To find which of 15 crystals that contain zinc has a density of 7.65 g/cm³, within 0.20 g/cm³, we run SCAN calculations in VASP on one candidate at a time. This table lists the known mean atomic mass of each candidate.

| candidate | structure | mean atomic mass (u) |
|---|---|---|
| ZnCO3 | R-3c | 25.1 |
| ZnHgSeS | Pmm2 | 94.3 |
| ZnAgH2 | P4/mmm | 43.8 |
| ZnNi3N | Pm-3m | 51.1 |
| LaZnSbO | P4/nmm | 85.5 |
| RbZn2BO3F2 | R32 | 34.8 |
| Zn2PbBiP | P4mm | 115.6 |
| Mg3ZnN | Pm-3m | 30.5 |
| ZnCdTe2 | P-4m2 | 108.2 |
| ZnSe | P6_422 | 72.2 |
| Mg3Zn3Se4O2 | R32 | 51.4 |
| TaZnO3 | cubic perovskite | 58.9 |
| LiZnN | half-Heusler | 28.8 |
| LaZnPO | P4/nmm | 62.8 |
| MgZnCd2O4 | Amm2 | 47.3 |

For crystals that contain zinc, earlier results suggest that the density is mostly higher when the mean atomic mass is higher. We let this guide the search. Candidate one is ZnCdTe2, and its density is 5.72 g/cm³. The result is below the target, so we move to a higher mean atomic mass. The crystal Zn2PbBiP, at 115.6 u, gives 7.60 g/cm³. That matches 7.65 g/cm³ closely enough, and we have found our crystal.